For Ge2Se3S (C2), I determine with SevenNet-0 calculations in SevenNet the biaxial strain in the (001) plane at which the in-plane stress comes to -0.343 GPa within 0.070 GPa. Calculations were feasible at -2.4, -1.2, +1.2 and +2.4 % and at no other setting.

A first calculation at +2.4 % results in 0.606 GPa. At this point my result was too high. It is known that more stretching needs more tensile stress, so the next setting I chose was -1.2 %, and it yielded -0.342 GPa. This is close enough to -0.343 GPa to meet the tolerance, and I stopped there.